Finding a crystal with the wanted bulk modulus among crystals that contain arsenic

The question was which of 13 crystals that contain arsenic had a bulk modulus of 53.57 GPa, within 0.90 GPa. I calculated the bulk modulus for one candidate at a time with PBE+D3 in GPAW. The table below lists the mean nearest-neighbour distance of each candidate, taken from earlier calculations.

| candidate | structure | mean nearest-neighbour distance (Å) |
|---|---|---|
| InAs | zinc blende | 2.652 |
| GaInAs2 | P-4m2 | 2.537 |
| InBSbAs | P3m1 | 2.291 |
| Al2GaAs3 | Imm2 | 2.470 |
| GaAs | wurtzite | 2.478 |
| Al2GaAsP2 | Imm2 | 2.391 |
| GaAs | zinc blende | 2.480 |
| Ga3InAs4 | P-43m | 2.511 |
| InAs | wurtzite | 2.650 |
| AlGaSbAs | P3m1 | 2.534 |
| GaIn3As4 | P-43m | 2.562 |
| GaAs | NiAs type | 2.686 |
| AlAs | wurtzite | 2.467 |

I relied on a trend seen in earlier results for crystals that contain arsenic: a larger mean nearest-neighbour distance mostly came with a lower bulk modulus. I started with AlGaSbAs, which gave 56.96 GPa. Too high, so I moved to a larger mean nearest-neighbour distance and tried GaIn3As4, whose mean nearest-neighbour distance is 2.562 Å. The result was 56.02 GPa. From a linear estimate based on the last two results, the target corresponded to a mean nearest-neighbour distance of roughly 2.635 Å. The closest remaining candidate was InAs (wurtzite), at 2.650 Å, which gave 53.04 GPa. Since that was close enough to 53.57 GPa, this crystal was the one sought.